## Hg2SeS (Cm): solving for the biaxial strain in the (010) plane at a given mean nearest-neighbour distance

We want the biaxial strain in the (010) plane at which Hg2SeS (Cm) has a mean nearest-neighbour distance of 2.5804 Å, to within 0.0010 Å. The runs use PBEsol in Quantum ESPRESSO 7.5. The available settings are 0, +0.8, +1.6 and +2.4 %. There are no runs at any other setting.

The first run is at 0 % and gives 2.5773 Å. Current value: too low. The physics says that stretching a crystal usually moves its atoms apart, so the next setting is +0.8 %, and it yields 2.5833 Å. No available setting hits 2.5804 Å within the tolerance. The two neighbours 0 % and +0.8 % bracket it, and of these +0.8 % is closer, at 2.5833 Å. Linear interpolation between them puts the target at about +0.41 %.